## Screening crystals that contain tantalum for a target density

Among 11 crystals that contain tantalum, the aim is a density of 6.764 g/cm³ (tolerance 0.200 g/cm³). Candidates are calculated one by one using r2SCAN in the unnamed code. The table lists each candidate with its known mean atomic mass.

```
candidate,mean atomic mass (u)
Ti6Ta5NbAl12 (I4/mmm),67.0
LuYTa2O8 (C2),62.8
HfTaSi (Ima2),129.2
TaSi5Ge6 (C2),63.1
TaMo3 (Fm-3m),117.2
TaNbSb2 (Imm2),129.3
TiTa3C4 (I4/mmm),79.8
Ti2TaSi4Ge2 (C222),59.4
TaCuRu2 (Heusler),111.7
TiTaPd2Si4 (Pm),69.2
TaSeO (Cmmm),92.0
```

Prior data on crystals that contain tantalum link a higher mean atomic mass with a higher density in most cases. This relation directs the search.

1. We start with TaSeO, which gives 9.258 g/cm³.
2. The result exceeds the target. We turn to Ti6Ta5NbAl12, whose mean atomic mass is lower at 67.0 u, and obtain 6.816 g/cm³.

With the target of 6.764 g/cm³ met, this crystal is the one sought, found after two runs.